Using MACE-MPA-0+D3(BJ) in MACE 0.3.16, we determined the strain along [100] under uniaxial stress required for the uniaxial stress of SiPbCl6 (C2) to equal 0.213 GPa within 0.030 GPa. Runs are available at -2.4, -1.2, +1.2 and +2.4 % and at no other settings.

An initial calculation at +1.2 % returned 0.119 GPa. The next setting, +2.4 %, was selected on physical grounds: the value so far was too low, and more stretching needs more tensile stress. This run gave 0.222 GPa. The result is within the tolerance, and no further runs were needed. In total the search took two runs.